# Locating the share of W replaced by Te at which W3MoO12 (P4/mmm) attains a target lattice parameter c

The question addressed is which share of W replaced by Te brings the lattice parameter c of W3MoO12 (P4/mmm) to 3.7901 Å, within 0.0005 Å. Answers are obtained from PBEsol calculations carried out in VASP. Calculations are available only at the following settings: 0, 33.3, 66.7 and 100 %.

Starting at 0 %, one obtains 3.8039 Å. The initial calculation was made at an extreme setting and produced a value above the target. This leaves only settings on one side, and the search proceeds to 33.3 %, for which the result is 3.7975 Å.

A linear estimate from the last two runs places the target near 72 %. The closest setting available is 66.7 %, which yields 3.7900 Å. This is within the tolerance around the target, and no further runs are needed. The search required three runs in total.